The biaxial strain in the (0001) plane is sought at which Sb2Te2S (R3m) has a minimum direct gap of 0.427 eV, to within 0.008 eV. The minimum direct gap is calculated with PBE+D3(BJ) using VASP. Runs can be performed at -0.5, 0, +0.5 and +1 %, and at no other setting.

A first calculation at 0 % gives 0.444 eV. The value is too high. One run does not indicate the direction, so a second run follows at +0.5 %, giving 0.405 eV. The target of 0.427 eV falls between the results for 0 % and +0.5 %, which are neighbouring settings. Both results miss it by more than the tolerance. The nearest is 0 %, which gives 0.444 eV. On a straight line between the two, the target corresponds to roughly +0.22 %.